The question here is which strain along [100] under uniaxial stress gives BeO (P4_2/mnm) a band gap of 7.001 eV, within 0.010 eV. I calculated it with PBEsol in GPAW. The crystal structures were relaxed with r2SCAN before these calculations. Runs are possible at 0, +1.5, +3 and +4.5 % and at no other settings.

First run: 0 %, result 7.205 eV. The next run uses +1.5 % and gives 7.142 eV. I chose it because the first run, made at the extreme setting, gave a result that was too high, so only settings on one side were left. From a linear estimate over the last two runs, the target should be near +4.9 %. The nearest setting I can use is +4.5 %: 7.006 eV. +4.5 % gives 7.006 eV, close enough to 7.001 eV. Done after three runs.